Crystal selection by elastic constant C44 among crystals that contain titanium

Among 8 crystals that contain titanium, a crystal with an elastic constant C44 of 139 GPa (tolerance 2 GPa) is sought. Each candidate is calculated separately with PBE in CP2K 2026.2.

Table: volume per atom of each candidate, taken from earlier calculations.

| candidate | structure | volume per atom (Å³) |
|---|---|---|
| Ti2NbPt | Heusler | 16.14 |
| HfTiN2 | P4/mmm | 10.73 |
| TiZn2GeO6 | R3 | 10.32 |
| TiFe | CsCl type | 12.94 |
| Ba2HfTiS6 | Fm-3m | 23.98 |
| Ti3TlN | Pm-3m | 15.01 |
| TiCoAs | half-Heusler | 14.76 |
| TiGe | rock salt | 17.61 |

The choice is guided by earlier results for crystals that contain titanium: in these, the elastic constant C44 is mostly lower where the volume per atom is larger.

The first candidate is Ti3TlN. Its elastic constant C44 is 48 GPa.

Below target. Selecting a smaller volume per atom: HfTiN2, volume per atom 10.73 Å³, result 139 GPa.

This crystal meets the criterion, which concludes the search.